### Search over biaxial strain in the (0001) plane for a chosen density of MgAg (R-3m)

The aim was to find the biaxial strain in the (0001) plane at which the density of MgAg (R-3m) reached 6.53 g/cm³, within 0.03 g/cm³. Calculations with LDA in Quantum ESPRESSO were used. Runs were possible only at -4.5, -3, -1.5 and 0 %.

Run 1 was made at -1.5 % and gave 6.48 g/cm³. The value so far was too low. Since stretching a crystal usually lowers its density, the next run used -3 %, which gave 6.62 g/cm³. The search ended without a match. Neighbouring settings -3 % and -1.5 % bracketed 6.53 g/cm³, yet both missed the tolerance. -1.5 % came nearest with 6.48 g/cm³, and a straight line between the two results crossed the target near -2.0 %.